Search over 10 films that contain chlorine. Target electron affinity: 2.34 eV within 0.08 eV. Each candidate is a separate PBE calculation in VASP.

Table of band gaps, one per candidate, from earlier calculations:

```
candidate        crystal structure                    film  band gap (eV)
Li4Cl3F(10-10)                   –  14 Å, F at the surface            5.8
CsTlBrCl(110)                 P4mm                   6.9 Å            3.7
LiCuCl2(11-20)                P3m1                   3.9 Å            2.5
KCl(110)                 CsCl type                   8.1 Å            4.1
BaCl2(110)                fluorite                  10.3 Å            4.8
TiBrCl(100)                 P4/nmm                   9.2 Å            0.3
NaAgBrCl(11-20)                R3m                   4.1 Å            3.1
K2BrCl(110)                 P4/mmm                   9.8 Å            4.6
Cd2AsCl(11-20)                P3m1                   6.8 Å            1.0
Rb2TeCl6(111)                Fm-3m                  18.3 Å            2.7
```

Earlier results for films that contain chlorine show a trend. Those with a larger band gap mostly have a smaller electron affinity. This guides the choice of the next candidate.

Candidate 1 is KCl(110). The calculated electron affinity is 1.41 eV. Too low. So the next pick has a smaller band gap. Rb2TeCl6(111), with 2.7 eV, gives 3.52 eV. Linear estimate: band gap about 3.5 eV. Closest left: CsTlBrCl(110), at 3.7 eV. Value: 1.57 eV. The two latest results on a straight line point to a band gap near 3.3 eV. Of the remaining crystals, NaAgBrCl(11-20) is closest, with 3.1 eV. It gives 3.46 eV. End of search. The band gap of the wanted crystal should be between 3.1 eV and 3.7 eV. That estimate rests on the results and on the search rule. No untried candidate falls in this range. The closest result came from CsTlBrCl(110): 1.57 eV. Total: four runs.